Target: density of 6.59 g/cm³, within 0.10 g/cm³, among 9 crystals of three elements. Method PET-MAD-S 1.6, program UPET 0.3.1, one candidate per run. Known mean atomic masses of the candidates:

| candidate | structure | mean atomic mass (u) |
|---|---|---|
| Y4P2Se3 | P-6m2 | 72.72 |
| NbAl10W | P312 | 45.55 |
| GaIn3Te4 | Cmmm | 115.57 |
| YNbSi2 | Pmn2_1 | 59.50 |
| Si2GeN4 | Cc | 26.40 |
| AgSbS2 | R-3m | 73.44 |
| Al3CuIr | P3m1 | 67.34 |
| Mg4TeS3 | P3m1 | 40.12 |
| Co2Pt3Si10 | I4/mmm | 65.60 |

In earlier results for crystals of three elements, the density is mostly higher where the mean atomic mass is higher. This was taken as a guide for the search among crystals of three elements.

The first candidate is Y4P2Se3. Its density comes out as 4.43 g/cm³. Below target, hence a candidate with a higher mean atomic mass: GaIn3Te4 (mean atomic mass 115.57 u) gives 6.58 g/cm³. With this result the search ends, since this crystal is the one being looked for.